The share of B replaced by Al at which BP (single layer) has a mean nearest-neighbour distance of 2.05 Å (tolerance 0.02 Å) is determined from a series of PBEsol calculations with VASP. Calculations are available only at 0, 25, 50, 75 and 100 %.

The first run, at 25 %, gives 1.91 Å. Below target, direction unknown. A second run at 50 % gives 1.96 Å.

A straight line through the last two runs reaches the target at about 95 %. The nearest available setting is 100 %, which gives 2.26 Å. The straight line through the previous two results meets the target at roughly 65 %, so the next run is at 75 %, the closest setting available. It gives 2.06 Å. This meets the target within the tolerance. No further runs were made.